Our question is which of 9 crystals that contain aluminium has a minimum direct gap of 1.78 eV, allowing a tolerance of 0.07 eV. We calculate the minimum direct gap with WC in SIESTA, one candidate after another.

The volume per atom of each candidate is already known from earlier calculations, and the table below lists it.

```
candidate           volume per atom (Å³)
Al3Ga2As4P (Imm2)                 22.753
TaAlO4 (Cmmm)                     10.355
Al5As3P2 (Imm2)                   22.227
AlGa2N3 (Cmc2_1)                  11.193
AlAgO2 (R-3m)                     11.121
Al2AgAsSe2 (I-4m2)                24.234
Y3AlN4 (R-3m)                     12.911
LaLuAl2O6 (Imm2)                  10.482
AlAgS2 (P3m1)                     18.199
```

We can let earlier results guide the search. Among crystals that contain aluminium, those with a larger volume per atom have mostly shown a smaller minimum direct gap. For AlAgO2, the first candidate, the result is 2.89 eV. This is too high, so we next try a crystal with a larger volume per atom: AlAgS2, whose volume per atom is 18.199 Å³. It gives 1.80 eV. At 1.80 eV, AlAgS2 meets the target, and we reached it after two runs.